We searched for the pressure that brings the lattice parameter b of Ti3CrCN3 (Cm) to 2.9738 Å within 0.0009 Å, calculating each setting with PBEsol in the unnamed plane-wave code. The available runs are restricted to 0, 1.5, 3, 4.5 and 6 GPa, and intermediate settings were not computed.

We started at 0 GPa, which gives 2.9812 Å. Given that pressure usually shortens the lattice parameters, a value that is too high points toward 3 GPa, and the run there gave 2.9717 Å. Since the results at 0 GPa and 3 GPa bracket the target, the next run was at 1.5 GPa, in between. It gives 2.9763 Å. The search ends without a match. The settings 1.5 GPa and 3 GPa are neighbours, and the target of 2.9738 Å falls between their results, yet both miss the tolerance. The closest result, 2.9717 Å, comes from 3 GPa. Interpolating linearly between the two suggests about 2.3 GPa.

The table below lists all runs described above, in the order in which they were made.

<table>
<tr><th>pressure (GPa)</th><th>b (Å)</th></tr>
<tr><td>0</td><td>2.9812</td></tr>
<tr><td>3</td><td>2.9717</td></tr>
<tr><td>1.5</td><td>2.9763</td></tr>
</table>